Find the strain along [010] under uniaxial stress for which the uniaxial stress of Sr2NbRuO6 (C2/m) equals 1.75 GPa, within 0.40 GPa. The calculations use PBEsol and run in VASP 6.6.1. The allowed settings are -2, -1, +1 and +2 %. We cannot run a calculation at any other setting.

The first run is at +2 %. It gives 3.77 GPa. We have a value that is too high. It is known that more stretching needs more tensile stress. This points to -1 % as the next setting. That run gives -1.96 GPa. By a linear estimate, the target is reached at about +0.9 %. We take +1 %, the nearest setting. The run gives 1.91 GPa. This is within the tolerance, so the search ends.